### Search of crystals that contain germanium by minimum direct gap

Which of 13 crystals that contain germanium has a minimum direct gap of 3.06 eV, within 0.10 eV? The minimum direct gap is calculated for one candidate at a time, with LDA in GPAW.

Earlier calculations provide the formation energy. The table shows it for each candidate.

```json
[
  {"candidate": "Hf3Ge3N8", "structure": "P-6", "formation energy (eV/atom)": -0.9407},
  {"candidate": "HfGeO4", "structure": "Cmmm", "formation energy (eV/atom)": -2.8628},
  {"candidate": "Si7GeC8", "structure": "F-43m", "formation energy (eV/atom)": -0.1712},
  {"candidate": "Si5GeN8", "structure": "Pm", "formation energy (eV/atom)": -1.2151},
  {"candidate": "K2WGeF12", "structure": "Cmmm", "formation energy (eV/atom)": -2.8866},
  {"candidate": "Si2GeN4", "structure": "R3m", "formation energy (eV/atom)": -0.9870},
  {"candidate": "GeO2", "structure": "I4_1/amd", "formation energy (eV/atom)": -1.9499},
  {"candidate": "Si5GeC6", "structure": "P3m1", "formation energy (eV/atom)": -0.1397},
  {"candidate": "ZrTiGe2O6", "structure": "Fm-3m", "formation energy (eV/atom)": -2.3326},
  {"candidate": "HfNiGe", "structure": "half-Heusler", "formation energy (eV/atom)": -0.8384},
  {"candidate": "SiGe3", "structure": "P-4m2", "formation energy (eV/atom)": 0.0119},
  {"candidate": "LaTiAlGeO6", "structure": "F-43m", "formation energy (eV/atom)": -3.0171},
  {"candidate": "Hf3GeO8", "structure": "P-43m", "formation energy (eV/atom)": -3.4388}
]
```

Earlier results for crystals that contain germanium help here. In these, the minimum direct gap is mostly smaller when the formation energy is higher. Start with Si7GeC8. The result is 1.39 eV. The value is too low. A lower formation energy should help, so we try GeO2 (-1.9499 eV/atom). It gives 3.09 eV. This is the crystal we were looking for.